## Biaxial strain in the (0001) plane needed for a given mean nearest-neighbour distance in TaSe2 (CdI2 type)

Calculations with LDA, run in VASP, were used to find the biaxial strain in the (0001) plane that brings the mean nearest-neighbour distance of TaSe2 (CdI2 type) to 2.5703 Å, allowing a deviation of 0.0006 Å. Calculations for this entry are available only at -2.25, -1.5, -0.75 and 0 %.

At 0 %, the starting point, the calculation yields 2.5740 Å. So far the result is too high. It is known that stretching a crystal usually moves its atoms apart, so -0.75 % is the natural next step, and it gives 2.5701 Å.

This meets the target of 2.5703 Å within the tolerance, and the search is complete. If one interpolates between the runs, the point where the value is exactly 2.5703 Å lies near -0.712 %.